## Strain along [0001] under uniaxial stress needed for a given mean nearest-neighbour distance in MnS (NiAs type)

At what strain along [0001] under uniaxial stress does the mean nearest-neighbour distance of MnS (NiAs type) come to 2.5129 Å, within a tolerance of 0.0010 Å? Calculations with PBE in the unnamed code are used to find out. For this question the available runs cover -3.6, -2.4, -1.2 and 0 % only.

Starting at -2.4 %, the calculation gives 2.5152 Å. The value so far is too high, and since stretching a crystal usually moves its atoms apart, the next setting to try is -3.6 %, which gives 2.5099 Å. The search ends without a setting inside the tolerance. The target of 2.5129 Å lies between the results for -3.6 % and -2.4 %, which are neighbours among the available settings, but both miss it. The closest is -2.4 %, with 2.5152 Å. Interpolating linearly between them places the target at roughly -2.9 %.